Calculations in VASP with PBEsol are used here. They should find the thickness of a film with (010) faces at which ZrTa (Cmmm) reaches a work function of 4.079 eV, within 0.002 eV. Only a limited set of settings is available. It consists of 7.2, 9.5, 11.9 and 14.3 Å.

Run one is at 7.2 Å. It yields 4.346 eV. Because the first run sat at the end of the range and came out too high, only one side can be searched. 11.9 Å is tried next. It yields 4.084 eV. The change helped, but the target is not reached yet. Next is 14.3 Å, further along. It gives 4.079 eV. That is close enough to 4.079 eV. The search stops after three runs.